# Finding the share of Ni replaced by Pd that gives Ni3C (R-3c) the desired mean nearest-neighbour distance

The search described below seeks the share of Ni replaced by Pd at which Ni3C (R-3c) has a mean nearest-neighbour distance of 1.8662 Å, within 0.0080 Å, with every run done with r2SCAN in the unnamed plane-wave code. Runs are available at 0, 16.7, 50, 83.3 and 100 % and at no other settings, which means the setting in question can only be one of these.

At 83.3 %, the first value obtained is 1.9848 Å. This is too high, and since one run alone does not show which way to go, a second run is made at 50 %, giving 1.9364 Å. A linear estimate from the last two results places the target near 2 %. The closest setting available is 0 %, where the value is 1.8667 Å. After three runs, the setting 0 % gives 1.8667 Å and thus meets the target of 1.8662 Å.

Taken together, the runs described above are summarized below in the order of their execution.

| share replaced (%) | mean nearest-neighbour distance (Å) |
|---|---|
| 83.3 | 1.9848 |
| 50 | 1.9364 |
| 0 | 1.8667 |